Calculations with PET-OMat-S in UPET 0.3.1 were used to find the pressure at which Ta2O5 (C2/c) has a density of 8.601 g/cm³, within 0.020 g/cm³. The calculations are limited to 0, 2, 4 and 6 GPa.

We started at 0 GPa and obtained 8.466 g/cm³. So far the result is too low. It is known that pressure raises the density. The search therefore moves to 2 GPa. There the value is 8.608 g/cm³. This lies within the tolerance of the target value. No further runs are needed. Interpolating between the runs, exactly 8.601 g/cm³ would be reached at about 1.90 GPa.